At which shear strain between [100] and [001] does La3Ru8B6 (Fmmm) have a mean nearest-neighbour distance of 2.310 Å? A deviation of up to 0.002 Å is accepted. The search uses PET-OMat-S calculations run in UPET. Calculations can be performed at 0, +1.8, +3.6 and +5.4 % and at no other setting.

At +5.4 %, the first run gives 2.298 Å. Step one took the extreme setting. The value came out too low. This leaves settings on a single side. +1.8 % is chosen next. The result is 2.324 Å. Drawing a straight line through the last two runs puts the target at about +3.7 %. The run is made at +3.6 %, as close as possible. It gives 2.311 Å. The tolerance is met. The search concludes with three runs in total.